Share of Cl replaced by Br and the volume per atom of SrCaCl4 (R-3m)

The task is to find the share of Cl replaced by Br at which the volume per atom of SrCaCl4 (R-3m) reaches 31.30 Å³, within 0.30 Å³. MACE-MPA-0 calculations in MACE 0.3.16 provide the answer. The available runs cover 0, 25, 50, 75 and 100 % and no settings in between.

We start at 100 % and obtain 32.46 Å³.

The search opens at the extreme end of the range, and the result there is too high. That leaves settings on one side only. We run 75 % next and obtain 31.23 Å³.

The result lies within the tolerance, which ends the search after two runs.